We seek the strain along [0001] under uniaxial stress at which SiGe (P-3m1) has a mean nearest-neighbour distance of 2.4101 Å, within 0.0007 Å. The answer comes from r2SCAN calculations in VASP 6.6.1. We can compute results at 0, +1.2, +2.4 and +3.6 %, and at no other setting.

We start at 0 %. The result is 2.3962 Å. The current result is too low. Because stretching a crystal usually moves its atoms apart, the search turned to +2.4 %, which gave 2.4066 Å. Drawing a straight line through the last two results gives about +3.2 %. The run at +3.6 %, the nearest setting, yields 2.4101 Å. The value falls within the tolerance. The search took three runs in all.